Which of 13 crystals that contain aluminium has a formation energy of -1.146 eV/atom, within 0.070 eV/atom? We calculate the formation energy one candidate at a time with OFR2 in VASP. From earlier calculations we already know the mean nearest-neighbour distance of each candidate:

| candidate | structure | mean nearest-neighbour distance (Å) |
|---|---|---|
| Al3Sb2As | Cmcm | 2.696 |
| AlGaAg2S4 | I-4 | 2.329 |
| LuAl2BiO6 | P4/mmm | 2.002 |
| Nb6AlSb | Pm-3 | 2.635 |
| Cr2Al2C3 | C2/m | 1.967 |
| Nb3Al | Pm-3n | 2.653 |
| Al6Sb5As | P-62m | 2.727 |
| Ti3TaAl2N2 | P3m1 | 2.266 |
| Ti3VAl2N2 | P3m1 | 2.226 |
| Al2AsP | P-6m2 | 2.557 |
| AlAs | NiAs type | 2.622 |
| Ti2AlC | R-3m | 2.296 |
| AlGaAg2O4 | P-3m1 | 1.991 |

In earlier results for crystals that contain aluminium, mean nearest-neighbour distance and formation energy mostly rise together: a larger mean nearest-neighbour distance tends to mean a higher formation energy.

The search begins with Ti2AlC, which gives -0.762 eV/atom.

That is too high, so the next candidate should have a smaller mean nearest-neighbour distance: Ti3VAl2N2, with 2.226 Å. It gives -1.206 eV/atom.

This crystal is the one we were looking for, and the search stops here.